A series of PBEsol calculations with VASP was used to identify the strain along a shortest lattice vector under uniaxial stress at which the ionisation energy of InS (single layer) comes to 6.382 eV, within 0.007 eV. Calculations are available only at the following settings: -2.4, -1.2, 0, +1.2 and +2.4 %.

The first setting, 0 %, gives a value of 6.401 eV.

This lies above the target. A second run at +1.2 %, needed to determine the direction of change, yields 6.366 eV. Neither 0 % nor +1.2 %, although adjacent and bracketing the target of 6.382 eV, yields a result within the tolerance. The closest is obtained with +1.2 %, at 6.366 eV. A linear estimate between the two results gives about +0.7 % for the point at which the target would be met.